Calculations with PBE in GPAW are made for one candidate at a time, to find which of 9 crystals that contain ruthenium has a Drude plasma energy of 4.97 eV within 0.10 eV. The candidates are listed below together with their Fermi velocity, taken from earlier calculations.

<table>
<tr><th>candidate</th><th>mean Fermi velocity (×10⁵ m/s)</th></tr>
<tr><td>AlRu2W (Heusler)</td><td>2.47</td></tr>
<tr><td>AlCu2Ru (F-43m)</td><td>4.93</td></tr>
<tr><td>Ti2AlRu (P4/mmm)</td><td>2.15</td></tr>
<tr><td>Al2CoRu (Heusler)</td><td>4.59</td></tr>
<tr><td>TiTaRu2 (Heusler)</td><td>3.42</td></tr>
<tr><td>AlRu2Mo (Heusler)</td><td>2.39</td></tr>
<tr><td>TaPtRu2 (Heusler)</td><td>2.88</td></tr>
<tr><td>Ru2SiGe (Heusler)</td><td>8.34</td></tr>
<tr><td>IrRu (WC type)</td><td>5.11</td></tr>
</table>

Earlier results for crystals that contain ruthenium show that a higher Fermi velocity mostly goes with a higher Drude plasma energy. This is used to guide the choice. A Drude plasma energy of 3.64 eV is obtained for the first candidate, AlRu2Mo. As the value is too low, Al2CoRu is calculated next, its Fermi velocity being higher at 4.59 ×10⁵ m/s. The result is 5.54 eV. A straight line through the last two results places the target at a Fermi velocity of about 3.93 ×10⁵ m/s. Of the remaining candidates, TiTaRu2 comes nearest (3.42 ×10⁵ m/s) and gives 4.90 eV. This crystal is therefore the one sought, and the search is ended.